The question here is which pressure sets the mean nearest-neighbour distance of MgCdS2 (P3m1) to 2.45 Å, within 0.01 Å, and we answer it with WC calculations in SIESTA. Calculations are possible at 0, 2, 4 and 8 GPa and at no intermediate or further settings.

Our first run uses 0 GPa and returns 2.47 Å. So far the result is too high, and pressure usually brings the atoms closer together. The search therefore continues with 2 GPa and obtains 2.45 Å. The value falls within the tolerance, and the search concludes here.